## Finding a crystal with a chosen change in volume per atom among erbium-doped crystals that contain oxygen

Out of 8 erbium-doped crystals that contain oxygen, we look for one with a change in volume per atom of 2.849 %, within 0.200 %, and compute the change in volume per atom one candidate at a time with PBEsol in the unnamed code.

From earlier calculations we already have the distance to the site's neighbours of each candidate, and we put them in a table.

```
candidate	crystal structure	defect	mean distance to neighbours (Å)
BaTiO3	Amm2	Er-doped, cell of 40 atoms	2.128
LiNbO3	R3c	Er-doped, cell of 40 atoms	2.120
Al2O3	C2/m	Er-doped, cell of 60 atoms	2.038
SiO2	P3_221	Er-doped, cell of 27 atoms	2.043
HfO2	P4_2/nmc	Er-doped, cell of 24 atoms	2.219
IrO2	P4_2/mnm	Er-doped, cell of 24 atoms	2.124
LaAlO3	R-3c	Er-doped, cell of 40 atoms	2.635
La2O3	P-3m1	Er-doped, cell of 45 atoms	2.416
```

We lean on a trend from earlier results. In erbium-doped crystals that contain oxygen, the ones with a larger distance to the site's neighbours mostly show a smaller change in volume per atom, and that tells us where to look.

The first candidate is Er-doped LaAlO3, which gives −0.807 %. That is too low, so we pick a crystal with a smaller distance to the site's neighbours: Er-doped La2O3, at 2.416 Å, which gives −1.007 %. The result for Er-doped La2O3 moves away from the target, against the rule of thumb, so distance to the site's neighbours is not all that matters. We keep searching. Since we're below the target, we try Er-doped BaTiO3, with its smaller distance to the site's neighbours of 2.128 Å. It gives 2.968 %. This crystal meets 2.849 %, and we need to look no further.